Among 12 crystals of four elements, we look for one whose effective hole mass is 1.8 mₑ, give or take 0.1 mₑ, using PW91 in SIESTA 5.4.2 to calculate one candidate after another. These calculations start from structures that had already been relaxed with PBE.

Earlier calculations supply one number per candidate, the band gap:

| candidate | structure | band gap (eV) |
|---|---|---|
| Sc2AlGaS6 | R3 | 1.019 |
| LaYSc2O6 | P-3m1 | 3.223 |
| MgSc6HfO12 | C2 | 3.875 |
| Sr3Zr2HfO9 | P-3m1 | 3.343 |
| Al3Ga2Sb3As2 | Cm | 0.393 |
| Al3GaInN5 | R3m | 1.321 |
| YScInN3 | Imm2 | 1.149 |
| Ca3Zr2HfO9 | P-3m1 | 3.320 |
| Y3Sc2InN6 | P3m1 | 0.505 |
| TaNbH2O6 | C2/c | 3.578 |
| Sr2ZrSnO6 | P4/m | 2.864 |
| Si4BiSb3O14 | R-3m | 2.007 |

A pattern from earlier results for crystals of four elements helps here: those whose band gap is larger mostly have an effective hole mass that is larger.

For Al3GaInN5, the first candidate, the result is 0.7 mₑ. The result is too low. Aiming higher, we pick a candidate with a larger band gap, namely LaYSc2O6 with 3.223 eV, and obtain 1.6 mₑ. A straight line through the last two results puts the target at a band gap of about 3.646 eV. Of the crystals left, TaNbH2O6 comes nearest, at 3.578 eV, and gives 1.9 mₑ. TaNbH2O6 meets the target with 1.9 mₑ, after three runs.